Which of 9 crystals that contain magnesium has a minimum direct gap of 2.6 eV, to within 0.1 eV? The minimum direct gap is obtained candidate by candidate from vdW-DF calculations in SIESTA. The geometries used here come from an earlier relaxation with PBE. The mean atomic mass of each candidate is already known and is listed below.

```
candidate  structure  mean atomic mass (u)
MgZn5O6         P3m1                 37.27
MgCdSn2O6         R3                 47.01
MgCdGe2O6         R3                 37.80
MgZnTe2       Pmn2_1                 86.22
MgCdTe2       Pmn2_1                 97.98
Y4MgZnSe8      F-43m                 76.93
Mg3Al2N4        C2/c                 20.32
MgGeO3          C2/c                 28.99
MgZn2O3         Imm2                 33.84
```

Earlier results for crystals that contain magnesium show that those with a higher mean atomic mass mostly have a smaller minimum direct gap. This trend guides the choice of candidates.

For the first candidate, MgCdTe2, the calculation gives 1.5 eV. A result below the target calls for a crystal with a lower mean atomic mass. The next candidate, MgCdSn2O6 (47.01 u), gives 1.8 eV. The value lies below the target. The search therefore moves to Mg3Al2N4, with a lower mean atomic mass of 20.32 u, and obtains 2.9 eV. Following a straight line through the two most recent results leads to a mean atomic mass near 27.60 u. The next candidate is therefore MgGeO3, at 28.99 u, giving 2.6 eV. With its result inside the tolerance, this crystal is the one sought, and no further candidates are examined.